At which biaxial strain in the (001) plane does the strain normal to the plane of ScAlN2 (P4/mmm) reach 1.3 %, to within 0.1 %? Calculations with PET-MAD-S 1.6 in UPET answer the question. The available runs cover -2, -1, +1 and +2 % and nothing in between.

The search opens at -1 %, where the result is 0.6 %.

The value so far is too low. Since a crystal that is stretched in a plane usually gets thinner across it, the next setting to try is -2 %, which gives 1.3 %.

This lies close enough to the target to end the search.